**Finding the strain along [0001] under uniaxial stress that gives MgAlInO4 (R3m) the wanted transverse strain**

Using PBEsol in VASP 6.6.1, we look for the strain along [0001] under uniaxial stress at which MgAlInO4 (R3m) reaches a transverse strain of 0.739 %, allowing 0.070 % either way. Only a fixed set of settings is available for runs, namely -2.4, -1.2, +1.2 and +2.4 %.

We start at +2.4 % and get −0.681 %. Running +1.2 % next gives −0.349 %. The choice of side comes from the fact that a crystal that is stretched in one direction usually shrinks across it, and the value before it was too low. Drawing a straight line through the last two results puts the target near −2.7 %. We run the closest setting, −2.4 %, and get 0.747 %. This is close enough to the target of 0.739 %, which ends the search after three runs.

For reference, this is the full list of runs, oldest first:

\begin{tabular}{lr}
\hline
strain (\%) & transverse strain (\%) \\
\hline
2.4 & -0.681 \\
1.2 & -0.349 \\
-2.4 & 0.747 \\
\hline
\end{tabular}